# Screening crystals that contain titanium for a target band gap

The question addressed is which of 13 crystals that contain titanium reaches a band gap of 4.634 eV, within 0.100 eV. The band gap is obtained candidate by candidate from rSCAN calculations in VASP 6.6.1.

For each candidate, the mean nearest-neighbour distance is available from earlier calculations. The values are as follows.

```
candidate     structure  mean nearest-neighbour distance (Å)
NaLaTi2S6          Amm2                                2.427
TiSi2O6            C222                                1.633
HfTi3O8            C2/m                                1.964
Ti2SiGe           P-6m2                                2.589
Zr2Hf2TiN5         R-3m                                2.230
TiO2             rutile                                1.950
TiSi               Cmmm                                2.626
BaSrTi2O6         Fm-3m                                2.140
TiS2              Fd-3m                                2.424
Zr2Ti4NbN7         R-3m                                2.174
TiC         zinc blende                                2.041
BaSrTi2O6           R3m                                2.075
ZrTiPb2O6        P4/mmm                                2.141
```

Among crystals that contain titanium, a larger mean nearest-neighbour distance has in earlier results mostly gone with a smaller band gap, and the selection is guided accordingly.

The first candidate is Zr2Hf2TiN5, with a calculated band gap of 0.000 eV. This is too low, so a crystal with a smaller mean nearest-neighbour distance is taken next. The choice is TiSi2O6, with a mean nearest-neighbour distance of 1.633 Å, and it gives 4.608 eV. This crystal therefore meets the target of 4.634 eV, and the search concludes after two runs.